This brief records a search for the share of In replaced by Al that brings the mean nearest-neighbour distance of InCuO2 (R-3m) to 1.888 Å, to within 0.002 Å, using r2SCAN as implemented in the unnamed code. Only the settings 0, 33.3, 66.7 and 100 % are accessible to the calculations.

The search begins at 33.3 %, which gives 1.902 Å. This is too high. As a single run does not show which direction to take, a second run is made at 0 %. It gives 1.917 Å.

A straight line through the last two runs reaches the target at about 64 %. The nearest available setting, 66.7 %, gives 1.888 Å. The value is sufficiently close to the target of 1.888 Å, and the search is complete after three runs.